Which of these 11 crystals of space group R3 that contain sulfur has a density of 3.02 g/cm³, give or take 0.20 g/cm³? One candidate at a time, PET-OMat-S calculations in UPET 0.3.1 answer that.

The table lists the known mean atomic mass for each candidate.

```json
[
  {"candidate": "Pd4Te7S", "mean atomic mass (u)": 113},
  {"candidate": "Mg2ZrSnS6", "mean atomic mass (u)": 45},
  {"candidate": "Li2CrGeS6", "mean atomic mass (u)": 33},
  {"candidate": "AlGa2InS6", "mean atomic mass (u)": 47},
  {"candidate": "Y3Au3SeS5", "mean atomic mass (u)": 91},
  {"candidate": "Pd4Te3S5", "mean atomic mass (u)": 81},
  {"candidate": "MgTiSb2S6", "mean atomic mass (u)": 51},
  {"candidate": "Mg2ZrHfS6", "mean atomic mass (u)": 51},
  {"candidate": "Fe4Te7S", "mean atomic mass (u)": 96},
  {"candidate": "Pd4TeS7", "mean atomic mass (u)": 65},
  {"candidate": "Mg2ZrTiS6", "mean atomic mass (u)": 38}
]
```

The choice is guided by a trend seen in earlier results for crystals of space group R3 that contain sulfur: a higher mean atomic mass mostly goes with a higher density.

1. A first run on Pd4TeS7 yields 5.78 g/cm³.
2. With the last result too high, Li2CrGeS6 follows (mean atomic mass 33 u, which is lower), and it gives 2.98 g/cm³.

This crystal matches 3.02 g/cm³ within tolerance, which ends the search.